This section identifies which of 13 films with (110) faces reaches an electron affinity of 1.75 eV to within 0.20 eV. Each candidate is calculated in turn with PBE+rVV10L in VASP. Prior to these calculations, the structures were relaxed with PBE.

Values of band gap for all candidates, known from earlier calculations, are collected in the table below.

| candidate | crystal structure | film | band gap (eV) |
|---|---|---|---|
| BAs(110) | zinc blende | 20.4 Å | 0.279 |
| GaSb(110) | zinc blende | 17.6 Å | 0.341 |
| KNaCl2(110) | – | 8 Å, K at the surface | 4.268 |
| SiGe(110) | zinc blende | 15.8 Å, H-capped | 0.875 |
| NaCl(110) | rock salt | 14.1 Å | 4.208 |
| BaSrO2(110) | P4/mmm | 13.6 Å | 1.855 |
| Ge2N2O(110) | Imm2 | 11.8 Å | 1.655 |
| TiSnS4(110) | Imma | 5.1 Å | 0.873 |
| CsI(110) | CsCl type | 9.9 Å | 3.177 |
| K2IBr(110) | P4/mmm | 5.9 Å | 3.293 |
| NaLaO2(110) | I4_1/amd | 6.8 Å | 1.862 |
| NaLiCl2(110) | – | 8 Å, Li at the surface | 4.456 |
| NaAgCl2(110) | – | 8 Å, Ag at the surface | 2.201 |

For films with (110) faces, earlier results indicate that the electron affinity is mostly smaller where the band gap is larger. This trend guides the search. We start with SiGe(110), which gives 3.61 eV. To lower the result, we select CsI(110), with a larger band gap of 3.177 eV. Its value is 1.74 eV. The search is thus complete after two runs, with this crystal as the result.